## Finding a crystal with a wanted density among crystals of space group Cmmm that contain oxygen

We calculate the density of 8 crystals of space group Cmmm that contain oxygen with MACE-MPA-0 in MACE, one candidate at a time, until one comes within 0.1 g/cm³ of 7.7 g/cm³. For every candidate the mean atomic mass is known in advance, as shown here.

```
candidate	mean atomic mass (u)
PbC3O8	30.94
La2TaAlO7	54.34
Ba2YCu4O8	49.72
Sr3HfTa2O9	63.15
TaNb3O8	48.97
SnSiO4	35.13
ScNbO4	33.64
HfPbO4	74.95
```

The search draws on a trend seen in earlier results for crystals of space group Cmmm that contain oxygen: a higher mean atomic mass mostly comes with a higher density.

We start with La2TaAlO7, which gives 6.2 g/cm³. Below target. Going to a higher mean atomic mass, we calculate HfPbO4 (74.95 u) and get 9.1 g/cm³. Going by a straight line through the last two points, the target should sit at a mean atomic mass of about 65.00 u. The best match still available is Sr3HfTa2O9, with 63.15 u. Its result is 7.7 g/cm³. This crystal meets the target within the tolerance. The search took three runs in total.